Finding the share of O replaced by N that gives YScSi2O7 (C2) the wanted gap between filled and empty levels

So here's the problem: for YScSi2O7 (C2), what share of O replaced by N gives a gap between filled and empty levels of 4.823 eV, to within 0.200 eV? We'll work it out with PBEsol calculations in GPAW 26.7.0. Runs exist for 0, 4.76, 7.14 and 14.29 %. Those are the only settings we can pick from.

We start at 7.14 % and get 0.991 eV. We're below the target, and from one run we can't see which way to go. The next run, at 14.29 %, gives 0.981 eV. Since the step went the wrong way, the next run goes to the other side, at 4.76 %, and gives 1.132 eV. The last step helped but didn't get us there, so we push on to 0 %, which gives 4.719 eV. Since this is within the tolerance of the target value, there is no need for another run.